**Identifying a crystal with a target formation energy among crystals of three elements**

We sought, among 9 crystals of three elements, a crystal with a formation energy of −0.69 eV/atom to within 0.10 eV/atom. Candidates were calculated one after another with LAK using VASP. Values of the mean nearest-neighbour distance from earlier calculations are collected for all candidates in the following table.

| candidate | structure | mean nearest-neighbour distance (Å) |
|---|---|---|
| TiSiO4 | F-43m | 1.649 |
| TaRuBi | half-Heusler | 2.751 |
| MgZnSe2 | R-3m | 2.716 |
| Ta3NbC4 | Cmmm | 2.240 |
| Ca2Ti2O5 | P4/mmm | 2.110 |
| TiTa2Mo3 | P4/mmm | 2.807 |
| TaSiGe | F222 | 2.582 |
| Al3AsN2 | P3m1 | 1.985 |
| Li4SiO4 | Cmcm | 1.776 |

Earlier results for crystals of three elements show that those with a larger mean nearest-neighbour distance mostly have a higher formation energy. This trend was used to guide the choice among the candidates.

The search started with TiSiO4, whose formation energy comes out as −3.14 eV/atom.

To raise the result, we selected a crystal with a larger mean nearest-neighbour distance: TaSiGe, at 2.582 Å. Its calculation yields −0.16 eV/atom.

The value lies above the target. The next candidate, Ta3NbC4, has a smaller mean nearest-neighbour distance of 2.240 Å and gives −0.67 eV/atom.

The result lies within the tolerance, and this crystal is therefore the one sought.